The question is at which thickness of a film with (110) faces the surface energy of CoN (zinc blende) reaches 1.13 J/m², within 0.01 J/m². Calculations with PET-OMat-S in UPET answer it. Calculations are available only at 4.5, 6, 7.5 and 9 Å, so the answer must be chosen from these settings.

The first run, at 7.5 Å, gives 1.08 J/m². With the value below the target and no slope available from one run, a second run is made at 4.5 Å, giving 1.21 J/m². The next run is placed at 6 Å, between 4.5 Å and 7.5 Å, whose results lie on either side of the target. It gives 1.13 J/m². This meets the target of 1.13 J/m² within the tolerance, and no further runs are needed.

The table below lists all runs described above, in the order in which they were performed.

| thickness (Å) | surface energy (J/m²) |
|---|---|
| 7.5 | 1.08 |
| 4.5 | 1.21 |
| 6 | 1.13 |